This section describes how I searched for the strain along [100] under uniaxial stress at which the maximum zone-centre phonon frequency without LO shift of NiWO4 (P2/c) equals 819 cm⁻¹ within 1 cm⁻¹, with calculations at the PBEsol level in the unnamed code. Only 0, +1, +2 and +3 % can be used as settings.

I started at +2 %, which gives 822 cm⁻¹. This is above the target, and a single run does not show which way to go, so I made a second run at +1 %. It gives 826 cm⁻¹.

Drawing a straight line through the two most recent results puts the target at roughly +2.8 %. The nearest setting I can use is +3 %. It gives 819 cm⁻¹. This falls within the tolerance, which ends the search after three runs.